Finding the strain along [010] under uniaxial stress that gives AlGaIn2S5O (Cm) the desired minimum direct gap

This section follows a search for the strain along [010] under uniaxial stress that brings the minimum direct gap of AlGaIn2S5O (Cm) to 1.722 eV, with a tolerance of 0.010 eV, based on mBJ runs in VASP. The calculations start from structures that had already been relaxed with r2SCAN. Runs are available at -3.6, -2.4, -1.2 and 0 % and at no other settings, which means the setting in question can only be one of these.

Starting at 0 %, the calculation gives 1.801 eV. With the first run placed at an extreme setting and its result too high, the remaining choices all lay on one side of it. The search therefore continued with -2.4 %, and the result there was 1.623 eV. From a straight line through the last two runs, the target should be reached at about -1.1 %. The next run is therefore made at -1.2 %, the nearest setting available, and gives 1.722 eV. The target of 1.722 eV is reached at -1.2 %, which gives 1.722 eV, after three runs.